Runs with r2SCAN-L in VASP search for the pressure that brings the volume per atom of Ba2TiTaO6 (Fm-3m) to 13.24 Å³, within 0.02 Å³. The available settings are 0, 1.5, 3 and 4.5 GPa, and nothing in between can be run.

At 3 GPa, the first result is 13.13 Å³.

The value so far is too low. Since pressure lowers the volume per atom, the next setting is 1.5 GPa. It gives 13.23 Å³. Close enough to 13.24 Å³. The search stops after two runs.